## Matching a required density within a set of crystals that contain oxygen

Using PBE in VASP 6.6.1, the density is calculated for one candidate after another, in order to find which of 15 crystals that contain oxygen reaches 6.0 g/cm³ within 0.2 g/cm³.

The candidates are listed below together with their known mean atomic mass.

```
candidate         mean atomic mass (u)
ZrSi2GeO8 (P2/m)                  29.0
Ti2TaNbO8 (C222)                  41.5
Mg2CuGeO4 (Cm)                    31.1
Na2NiO2 (I4/mmm)                  27.3
LaYAl2O6 (P-3m1)                  37.8
Ag4SO (P-43m)                     79.9
In2PO5 (P-1)                      42.6
K2SeO (P-6m2)                     43.3
K2TaNbO6 (R3m)                    44.8
Li3VNi3O8 (R-3m)                  25.1
ZnCdO2 (Cm)                       52.4
ZrHfPb2O6 (Cm)                    78.0
HfNb3O8 (Pmm2)                    48.8
KZn4PO3 (P-6m2)                   42.2
Rb6AlGaO6 (Cm)                    50.4
```

The choice is guided by earlier results for crystals that contain oxygen: where the mean atomic mass is higher, the density is mostly higher as well.

For Na2NiO2, the first candidate, the calculation gives 2.3 g/cm³. Since the value is too low, a candidate with a higher mean atomic mass is chosen, namely ZnCdO2 (52.4 u). The calculation gives 6.0 g/cm³. This crystal therefore satisfies the condition, and the search ends after two runs.